Search of films that contain lithium for a crystal of given band gap

Question: which of 12 films that contain lithium reaches a band gap of 3.156 eV, within 0.100 eV? I compute candidates one by one using PBEsol in VASP.

The table below lists the mean nearest-neighbour distance of every candidate, taken from earlier calculations.

```json
[
  {"candidate": "LiAgCl2(11-20)", "crystal structure": "R-3m", "film": "3.7 Å", "mean nearest-neighbour distance (Å)": 2.3050},
  {"candidate": "LiGe(001)", "crystal structure": "I4_1/amd", "film": "22.9 Å", "mean nearest-neighbour distance (Å)": 2.6813},
  {"candidate": "LiSi2N3(110)", "crystal structure": "Cmc2_1", "film": "9.2 Å", "mean nearest-neighbour distance (Å)": 1.7427},
  {"candidate": "SrLi4N2(110)", "crystal structure": "I4_1/amd", "film": "6.7 Å", "mean nearest-neighbour distance (Å)": 1.9796},
  {"candidate": "Li4TaAlO6(010)", "crystal structure": "Amm2", "film": "5.2 Å", "mean nearest-neighbour distance (Å)": 1.8504},
  {"candidate": "Li2Hf3Ru5(110)", "crystal structure": "–", "film": "11 Å, Li at the surface", "mean nearest-neighbour distance (Å)": 2.6442},
  {"candidate": "LiSnSb(100)", "crystal structure": "Cmc2_1", "film": "4.3 Å", "mean nearest-neighbour distance (Å)": 2.7652},
  {"candidate": "LiGaO2(001)", "crystal structure": "I4_1/amd", "film": "6.4 Å", "mean nearest-neighbour distance (Å)": 1.9786},
  {"candidate": "LiSbS2(001)", "crystal structure": "C2/c", "film": "8.2 Å", "mean nearest-neighbour distance (Å)": 2.5232},
  {"candidate": "LiLa2TaO6(010)", "crystal structure": "P2_1/c", "film": "8.6 Å", "mean nearest-neighbour distance (Å)": 2.0192},
  {"candidate": "LiPd2Ge(110)", "crystal structure": "Heusler", "film": "8.5 Å", "mean nearest-neighbour distance (Å)": 2.5221},
  {"candidate": "LiSbTe2(100)", "crystal structure": "P-42_1m", "film": "7.3 Å", "mean nearest-neighbour distance (Å)": 2.7403}
]
```

For films that contain lithium, earlier results show mean nearest-neighbour distance and band gap mostly moving in opposite directions: a larger mean nearest-neighbour distance usually means a smaller band gap. I pick candidates accordingly.

1. The first candidate is LiGe(001), and its band gap comes out as 0.000 eV.
2. Since the value falls short, I move to a smaller mean nearest-neighbour distance and choose LiGaO2(001) (1.9786 Å). The result is 1.267 eV.
3. Below the target, so the next candidate should have a smaller mean nearest-neighbour distance. LiSi2N3(110), at 1.7427 Å, gives 3.654 eV.
4. Fitting a straight line to the last two results gives a mean nearest-neighbour distance of about 1.7919 Å. The nearest candidate left is Li4TaAlO6(010), at 1.8504 Å, which gives 3.152 eV.

This is the crystal I was looking for, so the search ends here.